Here is how I found the biaxial strain in the (0001) plane at which Ti3Co3Si2Ge (P-62m) has a mean nearest-neighbour distance of 2.4021 Å, to within 0.0020 Å. All runs were done with PBE in GPAW. Runs are possible only at -1.6, -0.8, 0, +0.8 and +1.6 %, so that is the set of settings to choose from.

I started at 0 % and got 2.4208 Å. The value so far was too high, and since stretching a crystal usually moves its atoms apart, the next setting had to lie on the side that corrects this. I chose -0.8 %, which gave 2.4121 Å. On a straight line through the previous two points the target falls at about -1.72 %. Taking the nearest setting, -1.6 %, gave 2.4033 Å. Since this lies within the tolerance, the search was complete after three runs.